HfN (rock salt): adjusting share of N replaced by C to reach a set lattice parameter b

The lattice parameter b of HfN (rock salt) should come to 3.18 Å, within 0.01 Å. The share of N replaced by C that achieves this is sought with PBEsol in VASP. Runs are possible only at 0, 33.3, 66.7 and 100 %.

Starting at 66.7 % yields 3.23 Å.

Too high so far. With a single point the direction is unknown, so 33.3 % is tried next, giving 3.21 Å.

The last step went the right way but not far enough. Next comes 0 %, further on. It gives 3.18 Å.

Close enough to 3.18 Å. The search stops after three runs.